### Electron affinity across films that contain caesium: finding a match to the target

The question is which of 9 films that contain caesium has an electron affinity of 6.083 eV, within 0.200 eV. The electron affinity is calculated for one candidate at a time with LDA in Quantum ESPRESSO 7.5. The candidates and their band gaps, as obtained in earlier calculations, are as follows:

```
candidate       crystal structure                     film  band gap (eV)
CsPbBr3(010)                 Pnma                    6.7 Å            3.3
CsICl2(11-20)                R-3m                    6.0 Å            2.2
Cs2ZrF6(10-10)              P-3m1                   16.1 Å            6.8
Cs2GeCl6(111)               Fm-3m                   11.4 Å            2.1
CsKO(110)            half-Heusler                    7.0 Å            0.9
CsLiGeCl6(111)                  –  11 Å, Li at the surface            1.8
Cs2TeCl6(111)               Fm-3m                   11.6 Å            2.4
CsAgGeCl6(111)                  –  11 Å, Ag at the surface            1.4
Cs2NaScF6(110)              Fm-3m                    6.1 Å            6.0
```

The choice of candidates is guided by earlier results for films that contain caesium, in which a larger band gap has mostly gone together with a smaller electron affinity.

The search begins with Cs2NaScF6(110), for which the electron affinity is 1.987 eV.

Being too low, this calls for a candidate with a band gap that is smaller. CsAgGeCl6(111), at 1.4 eV, gives 5.999 eV.

This crystal fits the requirement, so no further candidates need to be checked.